Here we search 10 crystals that contain sulfur for one with an effective electron mass of 0.270 mₑ, accepting a deviation of 0.010 mₑ. The calculations, made one candidate at a time, use PBE in FLEUR MaX-R8.1. These calculations start from crystal structures that had been relaxed with PBEsol.

The following table gives the minimum direct gap for every candidate. These values were obtained in earlier calculations.

| candidate | structure | minimum direct gap (eV) |
|---|---|---|
| Cd3Se2S | I-4m2 | 0.734 |
| Cd4TeS3 | P-43m | 0.751 |
| CdPbSeS | R3m | 0.938 |
| CdSiCS | P3m1 | 0.873 |
| Hf2SN2 | P6_3/mmc | 1.966 |
| Zn4S3O | Cm | 0.805 |
| Zn2HgSeS2 | P3m1 | 0.636 |
| Zr2SN2 | P6_3/mmc | 1.643 |
| Na2SnAs2S6 | P-3 | 1.562 |
| Li4SO | P-43m | 3.043 |

Within crystals that contain sulfur, earlier results show that the effective electron mass is mostly larger when the minimum direct gap is larger. This observation guides the choice that follows.

We begin with Zr2SN2. Its effective electron mass comes out as 0.429 mₑ. The result lies above the target. We therefore turn to Zn4S3O, which has a smaller minimum direct gap of 0.805 eV, and obtain 0.174 mₑ. A linear estimate from the last two results suggests a minimum direct gap of roughly 1.120 eV. Among those left, CdPbSeS is the nearest, at 0.938 eV. Its result is 0.214 mₑ. Since the value is too low, the next candidate should have a larger minimum direct gap. We take Na2SnAs2S6 (1.562 eV) and find 0.388 mₑ. At this point the search has no crystal to propose. With 0.270 mₑ as the goal, the results so far and the rule we followed indicate a minimum direct gap between 0.938 eV and 1.562 eV for the wanted crystal. None of the remaining candidates has a value in that range. For reference, the closest result was that of CdPbSeS, at 0.214 mₑ.